Calculations at the PBE level in VASP 6.6.1 were used to locate the biaxial strain in the (001) plane at which ZrHf3O8 (P1) attains a band gap of 4.02 eV, to within 0.01 eV. Runs can be carried out only at -1.5, -0.75, 0, +0.75 and +1.5 %, with no intermediate settings.

At 0 %, the initial run returns 4.07 eV. As the value exceeds the target and one run alone gives no indication of direction, we tried +1.5 % next and obtained 3.96 eV. From a straight line through the last two points, the target should lie at roughly +0.68 %. The run at +0.75 %, the nearest setting available, yields 4.02 eV. With this result inside the tolerance, the search stops, having taken three runs in total.